We look for the biaxial strain in its plane at which MoTeSe (single layer) has a minimum direct gap of 0.931 eV. A deviation of up to 0.010 eV is accepted. The calculations use PBE in CP2K 2026.2. We can run calculations at the following settings only: 0, +1.2, +2.4 and +3.6 %.

The search starts at +2.4 %. The result is 0.961 eV. The value so far is too high. The direction of change is not yet known. A run at +3.6 % is made to find it. It gives 0.887 eV. Between +2.4 % and +3.6 % the result passes the target of 0.931 eV. Neither of these neighbouring settings lands within the tolerance. There is no further setting between them. The closest is +2.4 %, giving 0.961 eV. Linear interpolation places the target at about +2.9 %.